Finding the biaxial strain in its plane at which GaInSeS (single layer) reaches a target film height

Target: a film height of 4.941 Å for GaInSeS (single layer), within 0.006 Å. Setting to vary: biaxial strain in its plane. Each value is calculated with SevenNet-0 in SevenNet 0.13.0. Runs are possible only at -1.5, -0.75, 0, +0.75 and +1.5 %.

The search begins at −0.75 %, where the value is 5.012 Å. The value is too high. We do not yet know the direction, so we try −1.5 %. This gives 5.037 Å. Draw a straight line through the last two points. It hits the target near +1.38 %. The next run is at +1.5 % and gives 4.924 Å. From the last two runs, a linear estimate gives about +1.05 %. The closest setting we can use is +0.75 %. This gives 4.954 Å. The neighbours +0.75 % and +1.5 % enclose the target of 4.941 Å. Still, neither result is within the tolerance. The best available setting is +0.75 %, with 4.954 Å. A linear estimate places the target at roughly +1.08 %.